The question is which strain along [0001] under uniaxial stress brings the transverse strain of Ca2TeSe (R3m) to -0.17 %, within 0.06 %. Runs with PET-MAD-S 1.6 in UPET are used to find it. Runs could be carried out at -1.5, -0.75, +0.75 and +1.5 % and at no other setting.

The search begins at -0.75 %, which gives 0.43 %. The last result was too high. The correction follows from the fact that a crystal that is stretched in one direction usually shrinks across it. The next run was made at +1.5 %. This gave -0.47 %. The last two runs suggest, by a linear estimate, a setting of about +0.75 %. The closest available one is +0.75 %. It gives -0.17 %. The target was -0.17 %, and this result lies within the tolerance. The search therefore ends.